# Finding the biaxial strain in its plane that gives Sb2Te2Se (single layer) the right ionisation energy

To settle which biaxial strain in its plane yields an ionisation energy of 5.17 eV for Sb2Te2Se (single layer), within 0.01 eV, a series of PBE calculations was run in the unnamed code. Because runs can only be performed at 0, +1.2, +2.4 and +4.8 %, the question comes down to choosing among these settings.

Starting at 0 %, the calculation returns 5.02 eV. The search began at the edge of the range, where the result turned out too low. That narrowed the options to settings on one side only, and the following run, with +2.4 %, gives 5.17 eV. This result is close enough to the target of 5.17 eV, and the search stops.